The search determines the strain along [010] under uniaxial stress at which the transverse strain of Mg10AlAs (Amm2) reaches -0.49 % to within 0.09 %, using MACE-MPA-0 calculations in MACE. Results are available solely for -2.4, -1.2, +1.2 and +2.4 %.

The search starts at -1.2 %, with 0.40 %.
The result is too high, and because a crystal that is stretched in one direction usually shrinks across it, the correction points toward +1.2 %. The run there gives -0.45 %.
As this lies within the tolerance, no further runs are needed. The search took two runs.